We're looking among 10 films with (001) faces that contain silicon for one with a work function of 4.711 eV, give or take 0.020 eV. Each candidate is calculated with PBE in the unnamed code, one after the other.

From earlier calculations, we already know the mean nearest-neighbour distance of each candidate:

| candidate | crystal structure | film | mean nearest-neighbour distance (Å) |
|---|---|---|---|
| RuSi(001) | P2_13 | 11.8 Å | 2.4063 |
| NiPdSi2(001) | P2_1/m | 17.8 Å | 2.3360 |
| Ta2NbSi2Ge4(001) | C222 | 13.4 Å | 2.6360 |
| Ta3SiGe5(001) | C2 | 20.3 Å | 2.6136 |
| Co2PtSi6(001) | Immm | 11.5 Å | 2.3134 |
| NiSi(001) | P2_13 | 4.5 Å | 2.2990 |
| TiSi(001) | Pnma | 10.0 Å | 2.4687 |
| ZrSi2(001) | Cmcm | 7.4 Å | 2.5261 |
| PtSi(001) | Pnma | 6.0 Å | 2.4266 |
| Ni2RuSi6(001) | Immm | 5.8 Å | 2.3325 |

The choice is guided by earlier results for films with (001) faces that contain silicon, in which a larger mean nearest-neighbour distance mostly came with a smaller work function.

Let's begin with NiPdSi2(001). Its work function is 4.609 eV. Too low. We go to a smaller mean nearest-neighbour distance and take NiSi(001), whose mean nearest-neighbour distance is 2.2990 Å. That gives 4.731 eV. This result falls within the tolerance, which makes this crystal the one being looked for.